For NbAlRu6 (P4/mmm), the mean nearest-neighbour distance depends on biaxial strain in the (001) plane. The aim is a value of 2.6740 Å, within 0.0010 Å. The calculations are done with r2SCAN in VASP. The settings at which a calculation may be performed are restricted to 0, +1.2, +2.4 and +3.6 %.

The first run is at 0 %. It gives 2.6884 Å. The first value was too high. It came from a setting at the end of the range. Every other setting lies on the same side. We try +1.2 % and get 2.6834 Å. A linear estimate from the last two runs points to about +3.5 %. The run at +3.6 % is the nearest possible. Its value is 2.6617 Å. Draw a straight line through the last two results. It meets the target near +2.2 %. The closest setting is +2.4 %, which gives 2.6740 Å. The value is close enough to the target. No further runs are needed.